The task is to find the share of Se replaced by Te at which LiAlSe2 (I-42d) has a density of 3.88 g/cm³, to within 0.03 g/cm³. The density is calculated with r2SCAN in the unnamed code. Calculations can only be carried out at the following settings: 0, 25, 75 and 100 %.

Starting at 25 %, we obtain 3.62 g/cm³. Too low so far. To learn which way the value moves, we make a second run at 0 %, which gives 3.43 g/cm³. The linear estimate from the last two runs is about 59 %. The closest setting we can use is 75 %, and there the result is 3.88 g/cm³. This meets the target of 3.88 g/cm³ within the tolerance, and the search ends.